Searching crystals of space group Pm-3m for a wanted maximum zone-centre phonon frequency without LO shift

Among 10 crystals of space group Pm-3m, we want one whose maximum zone-centre phonon frequency without LO shift comes to 318 cm⁻¹, within 10 cm⁻¹. The calculations use PBEsol in the unnamed plane-wave code, one candidate at a time. The table below lists the bulk modulus for each candidate, taken from earlier calculations.

\begin{tabular}{lr}
\hline
candidate & bulk modulus (GPa) \\
\hline
Ca3GeAs & 34.9 \\
Ta3NbC4 & 339.1 \\
Hf3TaC4 & 274.2 \\
HfV3C4 & 291.9 \\
La3ScO & 61.8 \\
Y3MgO & 73.5 \\
TaMo3C4 & 354.6 \\
Sc3InO & 108.1 \\
Sr3MgO & 34.2 \\
TaNb3C4 & 327.1 \\
\hline
\end{tabular}

To choose well, we use what earlier results show for crystals of space group Pm-3m, namely that a higher bulk modulus mostly comes with a higher maximum zone-centre phonon frequency without LO shift.

We start with Sr3MgO. Its maximum zone-centre phonon frequency without LO shift comes out as 194 cm⁻¹. The value is below the target. We move to a higher bulk modulus and pick Sc3InO, with 108.1 GPa, which gives 468 cm⁻¹. Following a straight line through the two latest results, we want a bulk modulus near 67.6 GPa. La3ScO, with 61.8 GPa, is the closest one left. It gives 320 cm⁻¹. We have found our crystal, so the search is finished.